## Looking among crystals of space group P-62m for one with a given maximum zone-centre phonon frequency without LO shift

The question is which of 11 crystals of space group P-62m has a maximum zone-centre phonon frequency without LO shift of 420 cm⁻¹, within 10 cm⁻¹. The maximum zone-centre phonon frequency without LO shift is calculated for one candidate at a time with SevenNet-0 in SevenNet.

The candidates and their volumes per atom, as obtained in earlier calculations, are as follows:

| candidate | volume per atom (Å³) |
|---|---|
| ThNa2F6 | 13.6 |
| Hf5Cd | 22.1 |
| ThCs2F6 | 20.1 |
| LiHf5 | 21.0 |
| Ca2AsH3O6 | 11.3 |
| YCdPd | 22.1 |
| Co3W3Si2Ge | 13.1 |
| CrPtAs | 16.7 |
| Zr6Ga2Ag | 21.2 |
| ScNiGe | 15.6 |
| Au6Si2B | 17.5 |

The choice of candidates is guided by earlier results for crystals of space group P-62m, in which a larger volume per atom has mostly gone together with a lower maximum zone-centre phonon frequency without LO shift. Starting with YCdPd, the calculation gives 134 cm⁻¹. The result is too low, so a crystal whose volume per atom is smaller comes next. That is LiHf5 (21.0 Å³), which gives 312 cm⁻¹. Drawing a straight line through the two most recent results suggests a volume per atom near 20.3 Å³, so the next candidate is ThCs2F6, with 20.1 Å³, which yields 425 cm⁻¹. This crystal fits the requirement, so no further candidates need to be checked.